## A crystal with a chosen formation energy, picked from crystals that contain zinc

This entry searches 11 crystals that contain zinc for one with a formation energy of -1.846 eV/atom, within 0.040 eV/atom. Candidates are calculated one by one with r2SCAN in the unnamed code.

The mean atomic mass is known for all candidates and is given here.

```
candidate    structure  mean atomic mass (u)
Zr2ZnPbS6         Pmm2                  64.7
HfZn3AlGa2        C2/m                  77.3
Zn3Sn2As2O2     I4/mmm                  68.4
Zn2CuAg         P4/mmm                  75.5
TiVZn6          P4/mmm                  61.4
ZnCd3S4           P3m1                  66.4
MgZn5S6           Pmm2                  45.3
Mg2ZnCdTe4        P3m1                  92.1
Zn5Au            P-62m                  87.3
MgZn4O5          I-4m2                  36.6
ZnGeO2          P4/nmm                  42.5
```

Trend for crystals that contain zinc: higher mean atomic mass, mostly higher formation energy. Used to guide the search.

1. The first candidate is Zn5Au. Its formation energy is -0.116 eV/atom.
2. Above the target. A lower mean atomic mass is needed, so MgZn4O5 comes next, with 36.6 u. Its result is -1.868 eV/atom.

This is the crystal searched for. The search ends.